### Which of the crystals of space group Imm2 that contain arsenic has the wanted density?

In this exercise, the density of 13 crystals of space group Imm2 that contain arsenic is calculated one at a time with PET-MAD-S 1.6 in UPET 0.3.1 until one comes within 0.07 g/cm³ of 4.47 g/cm³. Each candidate's mean atomic mass is given below. It does not need to be calculated:

| candidate | mean atomic mass (u) |
|---|---|
| Hf3Si3As8 | 87 |
| GaIn4As3P2 | 82 |
| Al3As2P | 44 |
| Al3GaInAs5 | 64 |
| AlGa2SbAs2 | 73 |
| Al3B2As3P2 | 39 |
| B3As2P | 36 |
| AlIn2Sb2As | 96 |
| B5As3N2 | 31 |
| In3As2P | 88 |
| AlGa2As3 | 65 |
| GeAs2Te2S2 | 77 |
| Ga3As2P | 65 |

For crystals of space group Imm2 that contain arsenic, the mean atomic mass and the density mostly rise together in earlier results, with a higher mean atomic mass going with a higher density. The choice below follows this.

First, AlIn2Sb2As is calculated, giving 5.21 g/cm³. Too high. A lower mean atomic mass is needed, so GeAs2Te2S2 (77 u) is next, giving 5.09 g/cm³. That is too high, so the next candidate should have a lower mean atomic mass: Al3GaInAs5, with 64 u. It gives 4.44 g/cm³. This crystal matches the target of 4.47 g/cm³ within the tolerance, so it is the one we were looking for.